Screening of crystals that contain indium by band gap

Among 8 crystals that contain indium, the one with a band gap of 1.5 eV, within 0.1 eV, was sought. The band gap was calculated for one candidate at a time with PBE in GPAW. The geometries were taken from an earlier relaxation with PBEsol.

Known values of mean atomic mass for the candidates are given in the table.

```
candidate   structure  mean atomic mass (u)
GaInSe3          C2/m                 84.29
InSnBrO3         Pmmm                 60.24
Y2AlInN4         P2/m                 46.96
GaInBiSb          R3m                128.82
ScGaIn6O12         R3                 49.78
GaIn3P4         P-43m                 67.26
Ti3InN          Pm-3m                 54.49
InAgSeS            Cc                 83.43
```

The selection was guided by earlier results for crystals that contain indium, in which a higher mean atomic mass is mostly accompanied by a smaller band gap.

A value of 0.0 eV was obtained for the first candidate, GaInSe3. A crystal with a lower mean atomic mass was needed after this low value, and Y2AlInN4, at 46.96 u, was calculated, giving 1.5 eV. Since the result corresponds to the target of 1.5 eV, this crystal was taken as the one sought.